## The biaxial strain in the (0001) plane at which Li3Al2 (R-3m) attains a prescribed volume per atom

At which biaxial strain in the (0001) plane does the volume per atom of Li3Al2 (R-3m) come to 16.61 Å³, within a tolerance of 0.05 Å³? Calculations with RPBE, carried out in VASP, are used to answer this. Runs were possible at 0, +1, +2 and +3 % only, and the discussion below is confined to these settings.

A first run is made at +2 %, yielding 17.25 Å³. At 0 %, the calculation gives 16.60 Å³. This setting was selected because the preceding value was too high and because stretching a crystal usually gives it more volume. This is sufficiently close to the target value of 16.61 Å³, and the search ends here. Between the runs, interpolation gives about +0.03 % as the setting at which the value would be exactly 16.61 Å³.